## Picking a crystal by its minimum direct gap from crystals that contain arsenic

We look for a minimum direct gap of 1.198 eV, within 0.070 eV, among 14 crystals that contain arsenic, calculating one candidate at a time with PBEsol+D3 in GPAW.

Each candidate's volume per atom is known from earlier calculations and is shown below.

```
candidate   structure  volume per atom (Å³)
AlIn2Sb2As      I-4m2                  29.8
Al3AsP2          P3m1                  21.0
In2AsP           P3m1                  26.1
Al6AsP5          P3m1                  20.6
AlGaAsP           R3m                  21.4
AlGa3As2P2         Cm                  21.4
GaIn2AsP2        Imm2                  24.0
Al3Sb2As         P3m1                  26.6
Ga4AsP3         P-43m                  20.9
ZnSiAs2         I-42d                  20.9
Mg2AsI            R3m                  30.0
CsNa2As       Heusler                  27.7
AlIn2As3        I-4m2                  25.7
Ga3AlAs4         P3m1                  22.6
```

We can use a trend from earlier results: in crystals that contain arsenic, a larger volume per atom usually comes with a smaller minimum direct gap. Candidate one is In2AsP, and its minimum direct gap is 0.160 eV. The result is below the target, so we move to a smaller volume per atom. The crystal Al6AsP5, at 20.6 Å³, gives 1.988 eV. From the last two results, a linear estimate gives a volume per atom of about 23.0 Å³. We take Ga3AlAs4, the nearest remaining crystal at 22.6 Å³, and get 0.664 eV. Too low. We pick a crystal with a smaller volume per atom, Ga4AsP3 (20.9 Å³), and get 1.198 eV. That is close enough to the target of 1.198 eV, so this crystal is the answer.